Goal: among 8 crystals of space group P6_3/mmc that contain lead, a crystal with an elastic constant C44 of 34 GPa (within 2 GPa). Each candidate was run singly with PET-OMat-S in UPET 0.3.1.

The table below records the volume per atom of the candidates, taken from earlier calculations.

```
candidate,volume per atom (Å³)
Mg2PtPb,21.01
Nb2PbC,16.70
Na2SnPb,31.07
ZrCuPb,19.82
MnCoPb,15.99
Li2InPb,25.61
GdInPb,28.46
GdHgPb,27.45
```

Previous results for crystals of space group P6_3/mmc that contain lead had shown that the elastic constant C44 was mostly lower where the volume per atom was larger. This was used to pick candidates.

1. First candidate: Li2InPb. Its elastic constant C44 came out as 7 GPa.
2. Result too low. Moved to a smaller volume per atom with ZrCuPb (19.82 Å³): 62 GPa.
3. Fitting a straight line to the last two results pointed to a volume per atom of about 22.77 Å³. Next was Mg2PtPb, with 21.01 Å³, the nearest available. Result: 20 GPa.

The search ended without a match. The results so far and the rule guiding the search indicated that the wanted crystal should have a volume per atom between 19.82 Å³ and 21.01 Å³, but none of the untried candidates fell in that range. The closest result was that of Mg2PtPb, at 20 GPa.